We look for the biaxial strain in the (11-20) plane at which the mean nearest-neighbour distance of AlCuSeS (R3m) equals 2.276 Å, allowing a tolerance of 0.001 Å. The answer comes from calculations with PBE in VASP 6.6.1. Calculations are available only at the following settings: -2.25, -1.5, -0.75 and 0 %.

At -2.25 %, the starting point, the result is 2.271 Å. Because stretching a crystal usually moves its atoms apart, a result that is too low tells us which side to search on. The next run uses -0.75 % and gives 2.281 Å. A straight line through the last two runs reaches the target at about -1.50 %. The nearest available setting is -1.5 %, which gives 2.276 Å. Since this lies within the tolerance, the search is finished.